We search 9 crystals of space group Cm for a shear modulus of 70.80 GPa, within 4.00 GPa. One candidate is calculated at a time, with MACE-MPA-0 in MACE. The table lists the volume per atom of each candidate from earlier calculations.

```
candidate      volume per atom (Å³)
In6Sb3As2P                    26.86
B6PN5                          6.94
PtIr7SiGe7                    15.84
AlGa4As5                      23.58
TiNb2MoC2                     13.28
FeCoNi2B4                      7.88
Al3In2As4N                    22.59
AlGa3In2N6                    12.84
Sc4HfSi2GeO14                 12.84
```

In earlier results for crystals of space group Cm, the volume per atom and the shear modulus mostly move in opposite directions. A larger volume per atom points to a lower shear modulus. This guides the search.

First candidate: B6PN5. Result: 185.25 GPa. Above the target, so we move to a larger volume per atom. Al3In2As4N has 22.59 Å³ and gives 29.17 GPa. Too low. We pick a candidate with a smaller volume per atom, PtIr7SiGe7 (15.84 Å³). The result is 70.16 GPa. This is the crystal the search looked for.